Using the unnamed code with r2SCAN, we search for the pressure at which the Fermi velocity of MgAg (CsCl type) comes to 13.61 ×10⁵ m/s within 0.02 ×10⁵ m/s. We can run calculations at 0, 5, 10 and 15 GPa, and at no other settings.

The search begins at 5 GPa, with a result of 13.50 ×10⁵ m/s. Since the result is too low and the direction is not yet known, a second run at 15 GPa is needed. It yields 13.71 ×10⁵ m/s. From a linear estimate based on the last two runs, the target lies at about 10.2 GPa. Running at 10 GPa, the nearest available setting, yields 13.61 ×10⁵ m/s. Since this lies within the tolerance, no further runs are needed.